We determine the biaxial strain in the (001) plane for which the mean nearest-neighbour distance of Zr4TaNbMo2N8 (Fmm2) equals 2.2143 Å within 0.0010 Å, and we do so by running PBEsol calculations in VASP. Our runs are limited to the settings 0, +1, +2 and +3 %.

We start at 0 % and obtain 2.1943 Å. The current value is too low, and stretching a crystal usually moves its atoms apart. The next setting is therefore +2 %. It returns 2.2111 Å. Since the last step brings us closer without reaching the target, we go on to +3 %, which gives 2.2149 Å. The result falls within the tolerance, so no further run is needed. By interpolation between the runs, the value of exactly 2.2143 Å corresponds to about +2.84 %.